The question addressed here is at which biaxial strain in the (0001) plane the volume per atom of SrBiAsO6 (P312) comes to 14.49 Å³, allowing a deviation of 0.03 Å³. Calculations with PET-OMAD-S, run in UPET 0.3.1, are used to answer it. Runs can be carried out at -2.4, -1.2, 0, +1.2 and +2.4 % and at no other settings.

The first run, at 0 %, gives 14.31 Å³.

The value so far was too low, and since stretching a crystal usually gives it more volume, the search moved to +2.4 %, which gave 14.66 Å³.

A linear estimate from the last two runs places the target near +1.2 %, so the next run is made at the nearest available setting, +1.2 %. It yields 14.48 Å³.

That result lies close enough to the target of 14.49 Å³, and no further runs were needed.